Among 12 crystals that contain gallium, I looked for one with a formation energy of -0.3753 eV/atom, within 0.0200 eV/atom. I calculated the formation energy with PBEsol in Quantum ESPRESSO 7.5, one candidate at a time. For all candidates the mean atomic mass was known beforehand, as listed here.

```
candidate    structure  mean atomic mass (u)
Ga2PN           Pmc2_1                 46.11
AlGaCu2S4          I-4                 44.00
AlGaSeS2            Cm                 47.96
Al3GaAs3P         Pmm2                 50.80
GaIn4B3Sb8        P3m1                 95.97
Ga5As3P2           R3m                 63.53
Na3Sc3Ga2N6        P-6                 30.52
GaInN2            P3m1                 53.14
GaIn2As3          P3m1                 87.35
Sc2AlGaO6           R3                 28.26
ScGaInN3            Pc                 45.25
GaIn2N3             Cc                 56.90
```

The choice of candidates follows earlier results for crystals that contain gallium: there, those whose mean atomic mass is higher mostly have a formation energy that is higher as well.

I calculated GaIn2N3 first. The result was -0.2014 eV/atom.

To bring the value down, I turned to a crystal with a lower mean atomic mass. That was GaInN2, at 53.14 u, which gave -0.2502 eV/atom.

The value lies above the target, so I went on to Al3GaAs3P, whose mean atomic mass is lower (50.80 u). It gave -0.4291 eV/atom.

The search ended with no crystal found. From the rule I followed and the values collected so far, I expected the mean atomic mass of the wanted crystal to fall between 50.80 u and 53.14 u. No candidate left untried has a mean atomic mass in that interval. Of the crystals I did compute, Al3GaAs3P came closest, with -0.4291 eV/atom.